Find the strain along the line at right angles to a shortest lattice vector under uniaxial stress at which HfPtTe2S2 (single layer) has a film height of 3.12 Å, within 0.01 Å. The runs use PBEsol in CP2K 2026.2. Runs are possible only at 0, +1, +2 and +3 %.

Start at 0 %: the result is 3.31 Å. An end setting was used first and its value is too high. Only one side is left to search, and +2 % comes next, with 3.21 Å. A straight line through the last two runs reaches the target at about +3.8 %. The nearest available setting is +3 %, which gives 3.12 Å. This is within the tolerance, and the search stops here, after three runs.